## Finding the strain along [010] under uniaxial stress that gave CrPdO2 (C2/m) a set transverse strain

Calculations with PBE in VASP were used to find the strain along [010] under uniaxial stress that brought the transverse strain of CrPdO2 (C2/m) to 0.4 %, within 0.1 %. Only the settings -3, -1.5, +1.5 and +3 % were available for runs.

The first run, at -3 %, gave 0.7 %.

So far the result was too high. It is known that a crystal that is stretched in one direction usually shrinks across it. On that basis -1.5 % was chosen next. It gave 0.4 %.

That met the target within the tolerance. The search was closed after two runs.